At which strain along [0001] under uniaxial stress does the volume per atom of BeHgS2 (R3m) reach 20.19 Å³, within 0.01 Å³? This was determined with PET-OMat-S calculations in UPET 0.3.1. Only the settings 0, +1.2, +2.4 and +3.6 % were accessible in the calculations.

The search begins at 0 %, where the result is 20.06 Å³.

The value obtained so far is too low. Since stretching a crystal usually gives it more volume, the next run uses +2.4 %, which gives 20.20 Å³. That is close enough to 20.19 Å³, and the search concludes after two runs.